Problem: which of 12 arsenic-doped crystals that contain sulfur has a substitution energy of 2.638 eV, to within 0.090 eV? We calculate the substitution energy with PBE in GPAW 26.7.0, one candidate at a time. Earlier calculations give the change in volume per atom of each candidate, as listed in the table below.

```
candidate,crystal structure,defect,change in volume (%)
Li2CdSnS4,Pmn2_1,"As-doped, cell of 32 atoms",1.297
ZnS,wurtzite,"As-doped, cell of 36 atoms",0.870
Cs2Na2TeS,P4mm,"As-doped, cell of 24 atoms",2.424
K2S,antifluorite,"As-doped, cell of 24 atoms",2.659
LiGaS2,I-42d,"As-doped, cell of 32 atoms",1.350
CsLi3S2,P-3m1,"As-doped, cell of 36 atoms",1.492
ZrSO,P4/nmm,"As-doped, cell of 24 atoms",1.152
TaCu3S4,P-43m,"As-doped, cell of 32 atoms",0.664
Cu2H2SO,Pm,"As-doped, +0.8% biaxial strain in the (001) plane, cell of 24 atoms",1.252
MnS,rock salt,"As-doped, cell of 32 atoms",-0.829
Ge4TeSe2S,R3m,"As-doped, cell of 32 atoms",-1.452
ZnBeS2,P3m1,"As-doped, −3% biaxial strain in the (0001) plane, cell of 36 atoms",0.687
```

In earlier work on arsenic-doped crystals that contain sulfur, crystals with a larger change in volume per atom mostly had a higher substitution energy. We rely on this trend, within arsenic-doped crystals that contain sulfur, to pick the next candidate.

The first calculation, for As-doped K2S, gives 2.967 eV. The value exceeds the target, so As-doped Cs2Na2TeS, with a smaller change in volume per atom of 2.424 %, comes next and gives 2.555 eV. This is the crystal that meets the target of 2.638 eV, so the search is complete.